Search for a target electronic permittivity among crystals that contain magnesium

For 16 crystals that contain magnesium, the question is which one reaches an electronic permittivity of 3.0 within 0.1. One candidate after another is calculated with LDA, using VASP.

Earlier calculations give the band gap of each candidate, as listed below.

<table>
<tr><th>candidate</th><th>structure</th><th>band gap (eV)</th></tr>
<tr><td>MgZn2O3</td><td>Imm2</td><td>1.520</td></tr>
<tr><td>MgTe</td><td>P4_2/mnm</td><td>2.364</td></tr>
<tr><td>MgO2</td><td>Pa-3</td><td>3.977</td></tr>
<tr><td>MgPbSe2</td><td>P3m1</td><td>0.786</td></tr>
<tr><td>MgZnO2</td><td>R3m</td><td>1.514</td></tr>
<tr><td>MgF2</td><td>fluorite</td><td>6.485</td></tr>
<tr><td>CaMgFeH6</td><td>F-43m</td><td>1.472</td></tr>
<tr><td>Mg6ZnCdO8</td><td>Cmmm</td><td>1.956</td></tr>
<tr><td>MgSnO3</td><td>R-3</td><td>2.890</td></tr>
<tr><td>MgTe</td><td>zinc blende</td><td>2.389</td></tr>
<tr><td>MgZnO2</td><td>P4/mmm</td><td>1.759</td></tr>
<tr><td>MgTiO3</td><td>I4/mcm</td><td>2.097</td></tr>
<tr><td>Mg3ZnO4</td><td>P4/mmm</td><td>2.796</td></tr>
<tr><td>Mg4CdO5</td><td>Immm</td><td>2.447</td></tr>
<tr><td>MgSiO3</td><td>C2/m</td><td>4.678</td></tr>
<tr><td>Mg3SeS2</td><td>P-3m1</td><td>1.898</td></tr>
</table>

Earlier results for crystals that contain magnesium show that those with a larger band gap mostly have a lower electronic permittivity, and this guides the choice.

The first candidate is MgZnO2 (P4/mmm), with a calculated electronic permittivity of 4.1. Because the last result is too high, MgSnO3 is chosen next for its larger band gap, 2.890 eV. It yields 3.8. Joining the last two results by a straight line gives a band gap of roughly 5.906 eV for the target. With a band gap of 6.485 eV, MgF2 is the closest of those left, and its result is 2.1. A linear estimate puts the target at a band gap of about 4.582 eV. Of the remaining crystals, MgSiO3 is nearest, at 4.678 eV, and it yields 3.0. The result matches the target of 3.0 within the tolerance, so this is the crystal that was looked for.